Here we search 12 crystals that contain oxygen for one whose mean nearest-neighbour distance comes to 1.9834 Å within 0.0100 Å. Calculations with MACE-MPA-0 in MACE are run for one candidate at a time.

The mean atomic mass is already known for every candidate and is listed in the table below.

| candidate | mean atomic mass (u) |
|---|---|
| LaSn2O6 (I-42m) | 52 |
| Ni3O4 (Fd-3m) | 34 |
| ZnCdO2 (P4/mmm) | 52 |
| Sr2LaTiO6 (Fm-3m) | 46 |
| CaZn2CdO4 (P3m1) | 43 |
| GdYAl2O6 (R32) | 40 |
| SrCaZrHfO6 (I-4) | 49 |
| La2ZrPbO6 (R32) | 67 |
| K2TaNbO6 (Pm) | 45 |
| TiSiGe2O8 (Cmmm) | 29 |
| Na2ZrAlBO6 (R3m) | 25 |
| Sc4Ga2Ge3O15 (Cc) | 32 |

To choose among the candidates, we relied on a trend seen in earlier results for crystals that contain oxygen: a higher mean atomic mass mostly goes with a larger mean nearest-neighbour distance. The calculation for K2TaNbO6, the first candidate, gives 2.1085 Å. That lies above the target, so we move to Ni3O4, which has a lower mean atomic mass of 34 u. The calculation gives 1.9377 Å. Drawing a straight line through the last two results, we expect the target near a mean atomic mass of 37 u. The closest remaining candidate is GdYAl2O6 (40 u), which yields 1.9817 Å. With 1.9817 Å, GdYAl2O6 is a crystal that meets the target. That took three runs.